A target surface energy among films that contain osmium

We search 12 films that contain osmium for a surface energy of 0.84 J/m², within 0.07 J/m², calculating one candidate after another with PET-OMat-S in UPET.

For each candidate, the mean nearest-neighbour distance is already known from earlier calculations, as listed here.

| candidate | crystal structure | film | mean nearest-neighbour distance (Å) |
|---|---|---|---|
| CoOsSb4(110) | P2/m | 8.5 Å | 2.525 |
| OsSe2(001) | Pa-3 | 11.9 Å | 2.438 |
| Ba2CaOsO6(110) | Fm-3m | 6.0 Å | 2.123 |
| ZrOs2(10-10) | P6_3/mmc | 4.5 Å | 2.636 |
| HfOs2(10-10) | P6_3/mmc | 4.5 Å | 2.634 |
| ThOs2Si2(100) | I4/mmm | 6.3 Å | 2.534 |
| OsSbS(001) | P2_1/c | 5.8 Å | 2.383 |
| ScOs2(10-10) | P6_3/mmc | 4.5 Å | 2.624 |
| RuOsB4(110) | Pmm2 | 9.7 Å | 1.894 |
| OsSi(001) | P2_13 | 7.1 Å | 2.425 |
| OsS2(001) | Pa-3 | 5.7 Å | 2.270 |
| Al2RhOs(110) | Heusler | 12.7 Å | 2.580 |

For films that contain osmium, earlier results point to a pattern: when the mean nearest-neighbour distance is larger, the surface energy is mostly higher as well. We choose candidates with that in mind. The first candidate is OsSi(001), and its surface energy comes out as 2.53 J/m². That is too high, so the next pick has a smaller mean nearest-neighbour distance: Ba2CaOsO6(110), at 2.123 Å. It gives 0.88 J/m². This is the crystal we were after, found after two runs.